The aim is to find which of 11 crystals that contain hafnium has a mean nearest-neighbour distance of 2.177 Å, to within 0.020 Å. The mean nearest-neighbour distance is calculated for one candidate at a time with PET-OMat-S in UPET.

The candidates, with their previously known mean atomic masses, are these:

```
candidate,mean atomic mass (u)
HfTa3NbC5 (Imm2),87.4
ZrHfN2 (P3m1),74.4
Hf3TiZnAu (Cm),140.9
Hf3SnS8 (P-4m2),75.9
HfNbO4 (P-42_1m),55.9
HfTiO4 (P2/c),48.4
Ba3ZrHf2O9 (P4/mmm),66.9
HfSiCN (R3m),58.1
Hf2In2O7 (C2/m),63.5
ZrHf3O8 (Cmmm),62.9
Hf3MoN2 (Cc),109.9
```

Among crystals that contain hafnium, a higher mean atomic mass has mostly gone with a larger mean nearest-neighbour distance in earlier results. This trend is used to choose which candidate to try.

1. HfSiCN is taken first, and its mean nearest-neighbour distance is 2.088 Å.
2. This is too low, so a crystal with a higher mean atomic mass comes next: Ba3ZrHf2O9, whose mean atomic mass is 66.9 u. It gives 2.276 Å.
3. A straight line through the two most recent results gives an estimated mean atomic mass of 62.3 u for the target. ZrHf3O8, whose mean atomic mass of 62.9 u is the nearest available, gives 2.196 Å.

This meets the target of 2.177 Å to within tolerance, and the search among the crystals ends.